Calculations with HSE06@PBE in GPAW 26.7.0 are used to determine the strain along [010] under uniaxial stress at which Na2TeH2O (Pm) has a band gap of 2.19 eV, to within 0.01 eV. The geometries were taken from an earlier relaxation with PBEsol. No settings other than -3, -2, -1 and 0 % were considered in the runs.

Starting at -2 %, the result is 2.24 eV. As the result is too high and the direction of change is not yet known, a second calculation at -1 % follows, giving 2.29 eV. A linear estimate from the last two results places the target near -3.0 %. We therefore run at -3 %, the closest available setting, and obtain 2.19 eV. This meets the target of 2.19 eV within the tolerance, which concludes the search after three runs.